Among 14 crystals of space group Cmmm, we seek one with a formation energy of -1.12 eV/atom to within 0.10 eV/atom, calculating the formation energy with PBEsol in VASP for one candidate at a time.

The table below gives the mean nearest-neighbour distance of each candidate, taken from previous calculations.

\begin{tabular}{lr}
\hline
candidate & mean nearest-neighbour distance (Å) \\
\hline
Fe4Co5Pd & 2.397 \\
Na3TaNb2O9 & 2.129 \\
CaMgScGe2 & 2.736 \\
WGeO4 & 1.908 \\
W2SeS6O3 & 2.116 \\
SiGe2PbO8 & 1.874 \\
MnZn6 & 2.582 \\
SrPt3O6 & 2.041 \\
La4PdO8 & 2.128 \\
SnSeO4 & 2.046 \\
ZrTa & 2.904 \\
Zr3SiO8 & 1.924 \\
ZrNbMo2N4 & 2.172 \\
Co2NiRh & 2.516 \\
\hline
\end{tabular}

The choice of candidates is guided by the observation, from earlier results for crystals of space group Cmmm, that a larger mean nearest-neighbour distance tends to coincide with a higher formation energy. Co2NiRh is calculated first and gives 0.06 eV/atom. As this exceeds the target, a crystal with a smaller mean nearest-neighbour distance is chosen next: ZrNbMo2N4, with 2.172 Å, which gives -0.94 eV/atom. A linear estimate based on the two latest results gives a mean nearest-neighbour distance of about 2.110 Å. The closest remaining crystal, W2SeS6O3 (2.116 Å), yields -0.35 eV/atom. The result for W2SeS6O3 moved away from the target, contrary to the rule of thumb, indicating that the mean nearest-neighbour distance alone does not determine the outcome. The search therefore continues. With the value too high, a smaller mean nearest-neighbour distance is sought, and WGeO4 (1.908 Å) is selected. It returns -1.82 eV/atom. A linear estimate from the last two results suggests that the target corresponds to a mean nearest-neighbour distance near 2.007 Å. The nearest remaining candidate is SrPt3O6, with 2.041 Å, which yields -1.11 eV/atom. Agreement with -1.12 eV/atom is achieved within the tolerance, identifying this crystal as the one sought.